Here are 12 crystals that contain molybdenum. We want one whose Fermi velocity comes to 5.1 ×10⁵ m/s, within 0.2 ×10⁵ m/s. Candidates are calculated one after another with optB88-vdW in CP2K. These calculations start from structures relaxed with PBEsol. We already know the mean atomic mass of all candidates. Here it is:

```
candidate          mean atomic mass (u)
TiNbMo2 (Heusler)                  83.2
Al2Mo (CdI2 type)                  50.0
VMoC (R3m)                         53.0
Pt2Mo (Immm)                      162.0
W2Mo (CdI2 type)                  154.5
HfMoSiN (R3m)                      79.1
WMoC (R3m)                         97.3
Ta2Mo (CdI2 type)                 152.6
Ru2Mo (CdI2 type)                  99.4
AlMo3 (R-3m)                       78.7
MoN (NiAs type)                    55.0
TiMoC (R3m)                        51.9
```

In earlier results for crystals that contain molybdenum, those with a higher mean atomic mass mostly had a higher Fermi velocity. This rule shapes which candidate comes next.

1. The first calculation is for WMoC. It yields 5.7 ×10⁵ m/s.
2. The result is too high. The next pick is HfMoSiN, with a lower mean atomic mass of 79.1 u. It returns 3.1 ×10⁵ m/s.
3. This is below the target. A candidate with a higher mean atomic mass should help, and TiNbMo2 has one, at 83.2 u. Its result is 5.2 ×10⁵ m/s.

It lies within the tolerance, so this is the crystal that was sought. The search took three runs.